Using the unnamed code with PBEsol, I went through 10 crystals of space group R-3m that contain oxygen one at a time to find one with a shear modulus of 62 GPa, within 3 GPa.

For each candidate, the volume per atom from earlier calculations is as follows.

```
candidate   volume per atom (Å³)
Mg3ZnSn2O8                  11.4
Ba2CuO2F                    21.1
CdCoO2                      10.9
Cs2Pb2O3                    26.7
ZnCdO2                      11.2
AlGaCu2O4                   10.4
Zn2GaIn3O8                  12.1
Mg3ZnSi2O8                   9.5
Ba3Ta2O8                    17.1
Mg3ZnGe2O8                  10.2
```

Guide for the choice: in earlier results for crystals of space group R-3m that contain oxygen, those with a larger volume per atom mostly have a lower shear modulus.

1. I started with Cs2Pb2O3, which gives a shear modulus of 14 GPa.
2. That's too low, so next is a crystal with a smaller volume per atom: Ba3Ta2O8, at 17.1 Å³. It gives 26 GPa.
3. Too low. Going to a smaller volume per atom, I picked AlGaCu2O4 (10.4 Å³), which gives 72 GPa.
4. The last two results, joined by a straight line, point to a volume per atom of about 11.9 Å³. Among the candidates left, Zn2GaIn3O8 is nearest, with 12.1 Å³, and gives 64 GPa.

That matches the target of 62 GPa, and the search is done after four runs.